ZnCdSi2As4 (I-4), band gap. Want 0.78 eV, within 0.01 eV. Will scan biaxial strain in the (100) plane. WC calculations in GPAW 26.7.0. Note on geometry. Relaxed earlier with HSE06, a different method. The available settings are -1, 0, +1 and +2 %. Nothing in between can be run.

First run at +2 %: 0.56 eV. The first run used the setting at one end of the range. Its value was too low. Only settings on one side are left, so +1 % is next. It gives 0.68 eV. By a straight line through the last two points, the target lies at about +0.2 %. The run at 0 %, the closest setting available, gives 0.74 eV. A line through the last two points hits the target near -0.7 %. Closest option is -1 %. Got 0.79 eV. The result is within the tolerance. The search is finished after four runs.

The runs above, listed in order:

```
strain (%)	band gap (eV)
2	0.56
1	0.68
0	0.74
-1	0.79
```